# Ti2AlAuO6 (P4/mmm): the change in volume per atom as a function of the pressure

The task is to determine the pressure that brings the change in volume per atom of Ti2AlAuO6 (P4/mmm) to −3.74 % ± 0.20 %, by calculations with MACE-MPA-0 in MACE 0.3.16. The accessible settings are limited to 3, 6, 9 and 12 GPa.

The search begins at 3 GPa, which gives −1.98 %. A value too high at the extreme setting leaves settings on one side only. Of these, 9 GPa comes next. Its result is −5.46 %. A straight line through the last two runs reaches the target at about 6.0 GPa. The nearest available setting is 6 GPa, which gives −3.80 %. With the target at −3.74 %, the result falls within the tolerance. The search therefore stops.